The pressure is sought at which the lattice parameter c of AlN (wurtzite) reaches 4.8343 Å, within 0.0080 Å. This is answered by calculations with PBEsol in GPAW. Only the settings 0, 5, 10 and 20 GPa are available for runs.

First, 0 GPa is tried. It gives 4.9957 Å. The present value is too high. The side to search is set by a known relation: pressure usually shortens the lattice parameters. Accordingly 5 GPa is used. It yields 4.9507 Å. From a linear estimate, the target is expected near 17.9 GPa. So 20 GPa is used, as the closest setting. The result is 4.8324 Å. This meets the target: 4.8324 Å at 20 GPa. The total is three runs.